## A search over crystals of three elements for a given elastic constant C44

Which of these 13 crystals of three elements has an elastic constant C44 of 67 GPa, within 4 GPa? To find out, I calculate the elastic constant C44 for one candidate at a time with PET-OMat-S in UPET. We already have the mean nearest-neighbour distance of each candidate from earlier calculations. I have listed them here:

| candidate | structure | mean nearest-neighbour distance (Å) |
|---|---|---|
| Co2IrSi6 | P-3m1 | 2.3210 |
| Zn7Te5Se2 | R3m | 2.5926 |
| CaMnPb2 | I4/mmm | 3.0864 |
| ZrV6N7 | R-3 | 1.9764 |
| Ti2Mo2C3 | R3m | 2.1286 |
| NiPdGe4 | R-3m | 2.5126 |
| Ni2RuPb | Heusler | 2.6640 |
| Y2MgS4 | P-6m2 | 2.5292 |
| InAuP2 | P-4m2 | 2.4629 |
| Ta3NbMo4 | P4/mmm | 2.7984 |
| VRu4Ge | P-6 | 2.4476 |
| InB2N3 | P3m1 | 1.6303 |
| Mn2Cr2C | P4/mmm | 2.0289 |

For crystals of three elements, earlier results suggest that the mean nearest-neighbour distance and the elastic constant C44 mostly move in opposite directions: a larger mean nearest-neighbour distance tends to mean a lower elastic constant C44. I chose the candidates with this in mind.

1. I started with VRu4Ge, which gave 95 GPa.
2. That is too high, so the next candidate has a larger mean nearest-neighbour distance: Ta3NbMo4, with 2.7984 Å. It gave 42 GPa.
3. A straight line through the last two results puts the target at a mean nearest-neighbour distance of about 2.6329 Å. Of the candidates left, Ni2RuPb comes nearest, at 2.6640 Å, and it gave 69 GPa.

That matches the target of 67 GPa within the tolerance, so this is the crystal I was looking for. It took three runs to find it.